At what pressure does the lattice parameter c of Al3GaO6 (R3) reach 12.92 Å, within 0.01 Å? Calculations with LDA in CP2K 2026.2 answer this. Only 0, 4, 8 and 12 GPa can be used as settings.

The first run, at 0 GPa, gives 13.00 Å.

The last result was too high. The choice of the next setting follows from the fact that pressure usually shortens the lattice parameters. That setting is 4 GPa. It yields 12.92 Å.

The search ends here, after two runs. The result is within the tolerance.